Calculations with PBE in VASP are used to find the share of Sr replaced by Ba that brings the mean nearest-neighbour distance of SrZrO3 (Pnma) to 2.1997 Å, within 0.0040 Å. Calculations are available only at the following settings: 0, 25, 50, 75 and 100 %.

A first run is made at 25 %. It gives 2.2083 Å. The value is too high. With only one run the direction is unknown, so a second run follows at 50 %, giving 2.2217 Å. A straight line through the last two runs reaches the target at about 9 %. The nearest available setting, 0 %, gives 2.1986 Å. The result meets the target of 2.1997 Å within the tolerance, so no further run is needed. The search took three runs.

The following table gives every run in order of execution.

| share replaced (%) | mean nearest-neighbour distance (Å) |
|---|---|
| 25 | 2.2083 |
| 50 | 2.2217 |
| 0 | 2.1986 |